### The volume per atom of Si4Ge2SnC3 (R3m) as a function of pressure

For Si4Ge2SnC3 (R3m), we seek the pressure at which the volume per atom comes to 15.07 Å³ within 0.05 Å³, using WC calculations in SIESTA. Calculations are available only at 0, 2, 4, 6 and 8 GPa, so the answer must be chosen from these settings.

A first calculation at 0 GPa yields 15.54 Å³. The value so far is too high. Since pressure lowers the volume per atom, the next run uses 4 GPa, which gives 15.05 Å³. The target of 15.07 Å³ is thereby reached within the tolerance, after two runs in total. By interpolation, a value of precisely 15.07 Å³ is expected near 3.84 GPa.